### The strain along [110] under uniaxial stress at which LiLaZn4Ge4 (P4mm) reaches the wanted transverse strain

We looked for the strain along [110] under uniaxial stress that brings the transverse strain of LiLaZn4Ge4 (P4mm) to 0.971 %, with a tolerance of 0.090 %, using PBEsol in VASP. Only the settings -3, -1.5, +1.5 and +3 % were possible for the runs.

The run at +3 % comes out at -0.905 %. Since a crystal that is stretched in one direction usually shrinks across it and our value was too low, it made sense to try -1.5 % next. That run gave 0.551 %. Drawing a straight line through the last two results puts the target near -2.8 %, so we ran the closest available setting, -3 %, and got 0.977 %. That lies within the tolerance of the target, so no more runs are needed.